For MnGaPt (P6_3/mmc), we look for the strain along [1-100] under uniaxial stress at which the uniaxial stress equals 1.4 GPa within 0.2 GPa. Each run uses PBEsol in the unnamed code. The setting must come from the list -1, -0.5, +0.5 and +1 %, as these are the only values at which a run is possible.

The search opens with a run at +0.5 %. It yields 0.7 GPa. So far the value is too low. Given that more stretching needs more tensile stress, the search turns to +1 %, where the calculation yields 1.5 GPa. The value falls within the tolerance, which concludes the search. Interpolation places the setting for exactly 1.4 GPa at about +0.938 %.